To find the biaxial strain in the (010) plane at which SiGeO4 (C222_1) had a volume per atom of 15.45 Å³, within 0.02 Å³, a series of PET-OMat-S calculations was run in UPET. Only the settings 0, +0.5, +1 and +1.5 % were available for the runs.

Starting at 0 %, the first result was 15.34 Å³. The value so far was too low. Since stretching a crystal usually gives it more volume, the next run used +0.5 %, which gave 15.46 Å³. This met the target within the tolerance, which concluded the search.